## Finding the biaxial strain in the (001) plane that gives Sn4Te2SeS (P2/m) a target mean nearest-neighbour distance

The task is to find the biaxial strain in the (001) plane at which Sn4Te2SeS (P2/m) has a mean nearest-neighbour distance of 2.991 Å, to within 0.002 Å. The calculations use PET-OMAD-S in UPET. Our choice is restricted to -3, -1.5, 0, +1.5 and +3 %, because these are the only settings at which a run can be done.

The starting run at -3 % comes out at 2.958 Å.

So far the result is too low. We know that stretching a crystal usually moves its atoms apart, and this tells us which side to move to. The next setting is 0 %, and it gives 2.977 Å.

The last step went the right way but not far enough, so we go further, to +3 %. This gives 2.992 Å.

This is close enough to 2.991 Å, so the search is complete after three runs.